Here the question was which of 9 crystals that contain magnesium reaches a formation energy of -2.3655 eV/atom, to within 0.0900 eV/atom. The candidates were done one after another with PW91 in VASP. Earlier calculations give the mean nearest-neighbour distance for every candidate, listed here:

```
candidate     structure  mean nearest-neighbour distance (Å)
LiMgPt4             P-6                                2.762
Mg2SnO4          spinel                                2.024
MgAu2       cubic Laves                                2.920
MgRu2       cubic Laves                                2.721
Mg2Zn2SeS3         P3m1                                2.406
MgAg4Ge           P-6m2                                2.742
MgZnSe2            R-3m                                2.708
MgAu4Ge           P-6m2                                2.746
CaMg3F8           Pm-3m                                2.201
```

For crystals that contain magnesium, earlier results suggest a trend: the mean nearest-neighbour distance and the formation energy tend to rise together, so those with a larger mean nearest-neighbour distance mostly have a higher formation energy. This guides which one to pick.

Starting with MgZnSe2, the calculated formation energy is -0.8260 eV/atom.

The result is above the target. I therefore moved to a crystal with a smaller mean nearest-neighbour distance, namely Mg2Zn2SeS3 (2.406 Å), which gives -1.1093 eV/atom.

This is more than the target, which points toward a smaller mean nearest-neighbour distance. Mg2SnO4, with 2.024 Å, gives -2.3475 eV/atom.

This crystal is the answer, since its result is within the tolerance of the target.